Which of 13 crystals of space group P3m1 that contain phosphorus has an estimated Vickers hardness of 6.82 GPa, within 0.20 GPa? The estimated Vickers hardness is calculated for one candidate at a time, with PET-OMAD-S in UPET 0.3.1.

For each candidate, the volume per atom had already been calculated. These values are collected in the table below.

```
candidate    volume per atom (Å³)
GaInSbP                      26.8
Ga2In4Sb3P3                  27.8
Ga3InAsP3                    22.1
AlB3P4                       13.4
In2AsP                       26.8
AlB2SbP2                     16.5
InBP2                        17.6
Ga3AsPN                      17.8
Al2InP2N                     18.6
Ga2AsP                       21.4
Ga3As2P                      21.8
AlGaInP3                     21.9
Ga2InP3                      21.9
```

For crystals of space group P3m1 that contain phosphorus, earlier results indicate that the estimated Vickers hardness mostly falls as the volume per atom rises. Candidates were therefore chosen on this basis.

Ga2AsP is calculated first. An estimated Vickers hardness of 6.06 GPa is obtained. With the result too low, Al2InP2N is taken next, as its volume per atom of 18.6 Å³ is smaller. It gives 6.35 GPa. The straight line through the two latest results indicates a volume per atom of about 14.1 Å³. Among those left, AlB3P4, at 13.4 Å³, is nearest. It yields 12.83 GPa. A straight line through the last two results puts the target at a volume per atom of about 18.2 Å³. Of the remaining candidates, Ga3AsPN comes closest with 17.8 Å³, and it gives 6.40 GPa. A straight line through the last two results puts the target at a volume per atom of about 17.5 Å³. Of the remaining candidates, InBP2 comes closest (17.6 Å³), and it gives 6.79 GPa. The target 6.82 GPa is thereby met, so this crystal was taken as the one looked for.